We look for a crystal among 9 crystals of space group Cm whose effective hole mass is 0.190 mₑ, to within 0.010 mₑ. Each candidate is calculated in turn with PBE+D3(BJ), using GPAW. The crystal structures used here had been relaxed beforehand with PBE.

The following table lists the band gap of each candidate, taken from earlier calculations.

| candidate | band gap (eV) |
|---|---|
| AlGa5SbP5 | 0.33 |
| Al2Ga4As3P3 | 1.02 |
| MgZn3O4 | 1.27 |
| AlGa3AsP3 | 1.35 |
| Ga8SbP7 | 0.46 |
| MgZn3Te4 | 1.18 |
| MgZn3S4 | 2.25 |
| AlInSbP | 0.42 |
| MgZn3Se4 | 1.40 |

Since earlier results for crystals of space group Cm show that a larger band gap mostly goes with a larger effective hole mass, the band gap serves as a guide in this search.

1. The first candidate is MgZn3Te4, and its effective hole mass comes out as 0.262 mₑ.
2. To bring the value down, we go to a smaller band gap. The candidate Al2Ga4As3P3, at 1.02 eV, gives 0.227 mₑ.
3. This is too high, so a crystal with a smaller band gap is next: Ga8SbP7, whose band gap is 0.46 eV. It gives 0.197 mₑ.

This crystal is the one sought, and the search ends with three runs in total.